### A search for a set electron affinity across films that contain sulfur

Among 12 films that contain sulfur, we look for one whose electron affinity equals 3.27 eV within 0.09 eV. GPAW 26.7.0 calculates the electron affinity at the HSE06@PBE level for one candidate at a time. A prior PBEsol relaxation fixes the structures used here.

The following table gives the band gap of the candidates, taken from earlier calculations.

| candidate | crystal structure | film | band gap (eV) |
|---|---|---|---|
| Zn2Cd2Te3S(11-20) | – | 9 Å, S at the surface | 2.15 |
| BaS2(010) | C2/c | 4.7 Å | 3.07 |
| SnSeS(110) | Imma | 13.3 Å | 1.21 |
| BiSI(010) | Pnma | 8.3 Å | 2.77 |
| GeS(11-20) | R3m | 11.3 Å | 1.24 |
| NaBiSeS(11-20) | R3m | 4.1 Å | 2.92 |
| ZnS(10-10) | wurtzite | 9.8 Å | 3.52 |
| Zn4TeSe2S(11-20) | P3m1 | 8.0 Å | 2.85 |
| Si2SO3(0001) | – | 7 Å, S at the surface | 4.20 |
| InS(001) | Pnnm | 3.9 Å | 2.10 |
| SnS2(110) | I-42d | 6.1 Å | 1.99 |
| Cd3TeSeS(010) | Cm | 8.7 Å | 2.29 |

Among films that contain sulfur, those with a larger band gap mostly have a smaller electron affinity, according to earlier results. We use this to choose the next candidate. Starting with Cd3TeSeS(010), we obtain 3.87 eV. Too high. The next choice is NaBiSeS(11-20), with a larger band gap of 2.92 eV, and it returns 2.45 eV. The linear estimate from the last two results points to a band gap near 2.56 eV. We take BiSI(010) (2.77 eV), the nearest of those left, and get 3.83 eV. Above target. Next comes Zn4TeSe2S(11-20), with a larger band gap (2.85 eV), and the result is 3.22 eV. The result lies within the tolerance, so this is the crystal we look for, found after four runs.